Question for this entry: which of the 9 crystals that contain indium reaches a band gap of 4.723 eV (within 0.100 eV)? Each candidate gets its own HSE06 calculation in VASP. Geometries: relaxed earlier with PBEsol, then kept fixed for these calculations.

I list the known mean atomic mass of every candidate here:

| candidate | structure | mean atomic mass (u) |
|---|---|---|
| CsRbInAgI6 | F-43m | 120 |
| Ga3InN4 | P3m1 | 48 |
| Y3Sc2InN6 | P3m1 | 46 |
| Sc2Al2GaInN6 | P4mm | 34 |
| GaInCu2Se4 | I-4 | 78 |
| Al2In2Bi3P | Pmm2 | 118 |
| ScAlInN3 | P2_1 | 38 |
| Ga2InSb2P | P3m1 | 88 |
| YInH6O6 | P-6 | 22 |

I go by a trend among crystals that contain indium: a higher mean atomic mass usually comes with a smaller band gap. First run: Y3Sc2InN6, with a band gap of 1.425 eV. That falls short, so I went to a lower mean atomic mass with YInH6O6 (22 u): 4.777 eV. Good enough: this crystal meets the target, and it took two runs.